**Finding the biaxial strain in the (0001) plane that gives HgS (P6_3mc) a set maximum zone-centre phonon frequency without LO shift**

At which biaxial strain in the (0001) plane does the maximum zone-centre phonon frequency without LO shift of HgS (P6_3mc) come to 269 cm⁻¹, within 1 cm⁻¹? We find out with PET-MAD-S 1.6 in UPET. The runs exist for 0, +0.75, +1.5 and +2.25 %, and for no other settings.

We begin with +0.75 %. This gives 274 cm⁻¹. Too high. To find the direction we need a second point. At +1.5 % the result is 269 cm⁻¹. This meets the target of 269 cm⁻¹. The search ends.